Which pressure gives MnGeO3 (R3c) a lattice parameter a of 5.125 Å, within 0.003 Å? We answer this with PBEsol+U calculations in VASP. Here the calculation accepts only a few settings, namely 0, 2.5, 5, 7.5 and 10 GPa.

We start with 10 GPa and obtain 5.114 Å. So far the result is too low. We know that pressure usually shortens the lattice parameters. This points us to 7.5 GPa, and the run there gives 5.127 Å. With this value inside the tolerance, the search is complete after two runs. For exactly 5.125 Å, interpolation between the runs suggests about 7.88 GPa.